Which share of Br replaced by Cl gives Cs2InAgBr6 (Fm-3m) a band gap of 0.591 eV? A result within 0.040 eV counts as a hit. Runs are made with PBEsol in VASP. Only a fixed set of settings is available. These are 0, 66.7, 83.3 and 100 %.

The first run is at 66.7 %. It gives 0.423 eV.

Too low so far. A single run cannot show the direction. We therefore try 100 %, which gives 0.788 eV.

The last two runs give a linear estimate of about 82 %. The nearest available setting is 83.3 %. There we get 0.589 eV.

This value is close enough to the target. No further runs are needed.